The question now is at which biaxial strain in the (001) plane the mean nearest-neighbour distance of SrSbP (P4/nmm) reaches 2.6722 Å, to within 0.0006 Å. I answer it with PBE+D3 calculations in CP2K. My calculations are limited to the following settings: 0, +0.8, +1.6 and +2.4 %.

Starting at 0 %, I find 2.6763 Å. My first run used a setting at one end of the range, and the value came out too high. That leaves settings on one side only, so I try +1.6 % next, which gives 2.6682 Å. From a straight line through the two latest points I estimate about +0.81 %. So I run at +0.8 %, the nearest setting available, and find 2.6724 Å. This is close enough to the target of 2.6722 Å, and the search ends after three runs.